Which of 12 crystals of space group P3m1 reaches a density of 5.6 g/cm³? A deviation of up to 0.1 g/cm³ is accepted. The candidates are calculated one after the other, using PBEsol+D3(BJ) in SIESTA 5.4.2. The table lists the known mean atomic mass of each candidate.

| candidate | mean atomic mass (u) |
|---|---|
| MgSnN2 | 42.8 |
| Zn2PBr | 60.4 |
| MgGeN2 | 31.2 |
| Mg2ZnCdSe4 | 67.8 |
| MgZnSe2 | 61.9 |
| Ga3P2N | 47.5 |
| GaInP2 | 61.6 |
| HgCdTe2 | 142.1 |
| AlIn2As3 | 80.2 |
| Cd8SeS7 | 75.2 |
| Na3LiS4 | 25.5 |
| In4Se3S | 91.0 |

Among crystals of space group P3m1, a higher mean atomic mass mostly goes with a higher density. Earlier results show this. The search uses it as a guide. The first candidate is Zn2PBr. Its density comes out as 4.5 g/cm³. The result falls short. The search moves to a higher mean atomic mass. The candidate is In4Se3S, at 91.0 u. The result is 5.6 g/cm³. Its value meets the target of 5.6 g/cm³ within the tolerance. The search stops with this crystal.